# Selection from crystals that contain barium by formation energy

A crystal with a formation energy of −3.44 eV/atom, within 0.08 eV/atom, was sought among 10 crystals that contain barium. The formation energy was calculated for one candidate after another with r2SCAN in VASP.

The candidates are listed below together with their mean atomic mass, known from before.

\begin{tabular}{lrr}
\hline
candidate & structure & mean atomic mass (u) \\
\hline
BaCaPI & Pmm2 & 83.8 \\
Ba2TaBiO6 & R-3 & 76.1 \\
Ba2ZrNbO6 & P4/mmm & 55.5 \\
BaSrZrTiO6 & P4\_2/mmc & 46.0 \\
BaZrHfSnO6 & I-4 & 62.2 \\
Ba3Ga2O6 & I4/mmm & 58.9 \\
RbKBaSr5 & Amm2 & 87.5 \\
Ba3ZrNb2O9 & Cmmm & 55.5 \\
BaSr2Ti3O9 & P4/mmm & 40.0 \\
Ba2ZrPbO6 & Fm-3m & 66.9 \\
\hline
\end{tabular}

For crystals that contain barium, a higher mean atomic mass has been found in earlier results to go mostly with a higher formation energy. The choice was guided by this.

1. A value of −3.55 eV/atom was obtained for BaSrZrTiO6, the first candidate.
2. Too low a result was obtained, and the next candidate, Ba2ZrNbO6, was picked for its higher mean atomic mass of 55.5 u. Its result is −3.39 eV/atom.

With this value the target of −3.44 eV/atom is reached within the tolerance, and this crystal was taken as the answer after two runs.